At which pressure does the lattice parameter c of SiO2 (P3_221) come to 5.3377 Å, within 0.0080 Å? Calculations with PBEsol, run in the unnamed code, are used to settle this. Calculations are limited to a fixed set of settings, namely 0, 1.5, 3 and 6 GPa.

A first calculation at 1.5 GPa yields 5.3816 Å.

It is known that pressure usually shortens the lattice parameters. With the value so far too high, the workflow continues on the side this indicates and calculates 6 GPa, which yields 5.2740 Å.

From the last two points, a linear estimate places the target at roughly 3.3 GPa. The run at 3 GPa, the closest setting on offer, returns 5.3366 Å.

With this, the target of 5.3377 Å is met within the tolerance, and no further runs are needed.